The question is which of 10 films with (11-20) faces has an electron affinity equal to 4.59 eV to within 0.05 eV. Candidates are calculated one after another with PBEsol, using GPAW. Earlier calculations give the following values of band gap for the candidates.

```
candidate,crystal structure,film,band gap (eV)
ZnAlSbTe(11-20),R3m,8.7 Å,1.16
GaInSb2(11-20),R3m,8.9 Å,0.64
Ga3AlAs4(11-20),P3m1,4.0 Å,1.81
Ga2InAs3(11-20),P3m1,6.2 Å,0.27
Si3GeSn2(11-20),P3m1,"6.2 Å, H-capped",1.40
Al2GaAs3(11-20),P3m1,10.0 Å,0.67
ZrSiC2(11-20),R3m,6.6 Å,0.74
AlBAs2(11-20),R3m,9.2 Å,0.34
HgCdSe2(11-20),P3m1,6.5 Å,1.39
Mg4SiGe(11-20),R-3m,4.5 Å,0.40
```

The choice is guided by earlier results for films with (11-20) faces: in these, the electron affinity is mostly smaller where the band gap is larger. The search begins with Si3GeSn2(11-20), which gives 3.32 eV. To raise the result, AlBAs2(11-20) is chosen, whose band gap is smaller (0.34 eV). Its value is 4.59 eV. The search is complete: the crystal sought has been identified after two runs.